Calculations with r2SCAN, performed with VASP 6.6.1, are used to establish at which share of As replaced by Sb the mean nearest-neighbour distance of Al4GaAs3P2 (Imm2) comes to 2.469 Å within 0.005 Å. The settings open to calculation are restricted to 0, 16.7, 66.7, 83.3 and 100 %.

A value of 2.409 Å results from the first run, at 0 %. A value that is too low was obtained in the first run, which used the end point of the range of settings. The remaining settings all lie on one side of it, and 16.7 % is taken next. It gives 2.423 Å. A linear estimate from the last two runs places the target at about 72 %. The run is therefore made at 66.7 %, the nearest available setting, and yields 2.466 Å. This is within the tolerance, and the search ends.

The runs described above are listed in the table below in the order in which they were carried out.

```
share replaced (%)	mean nearest-neighbour distance (Å)
0	2.409
16.7	2.423
66.7	2.466
```